## Searching titanium vacancies in crystals that contain aluminium for a chosen defect formation energy

Among 9 titanium vacancies in crystals that contain aluminium, one with a defect formation energy of 2.258 eV is sought. The tolerance is 0.100 eV. Calculations run one by one with VASP and r2SCAN.

Earlier calculations provide the outward shift of the neighbours for all candidates. The table gives them.

```
candidate    crystal structure                                      defect  mean outward shift of neighbours (Å)
TiAl6W                    Cmmm                Ti vacancy, cell of 31 atoms                                -0.014
TiTaAl6                   Cmmm                Ti vacancy, cell of 31 atoms                                -0.002
Ti3Al8Mo                  Amm2  Ti vacancy (site 3 of 3), cell of 35 atoms                                -0.036
Ti2TaNbAl12               Pmmm                Ti vacancy, cell of 31 atoms                                -0.012
Ti2AlN                P6_3/mmc                Ti vacancy, cell of 31 atoms                                 0.077
TiAl2                 I4_1/amd                Ti vacancy, cell of 23 atoms                                -0.020
TiNbAlC                  P-6m2                Ti vacancy, cell of 31 atoms                                 0.088
TiAl3                     C2/m                Ti vacancy, cell of 23 atoms                                 0.000
Ti3NbAl2C2                P3m1  Ti vacancy (site 2 of 3), cell of 31 atoms                                 0.090
```

For titanium vacancies in crystals that contain aluminium, the outward shift of the neighbours and the defect formation energy tend to rise together. A larger outward shift of the neighbours usually means a higher defect formation energy. The search uses this pattern.

First, the Ti vacancy in Ti2TaNbAl12 is calculated. It gives 2.982 eV. The target is lower. Hence the Ti vacancy in Ti3Al8Mo is tried, whose outward shift of the neighbours is smaller at -0.036 Å. Its value is 1.679 eV. If the last two results are joined by a straight line, the target corresponds to an outward shift of the neighbours of roughly -0.025 Å. Among those not yet calculated, the Ti vacancy in TiAl2 (-0.020 Å) is nearest, and the result is 2.279 eV. This is the crystal sought. The search stops after three runs.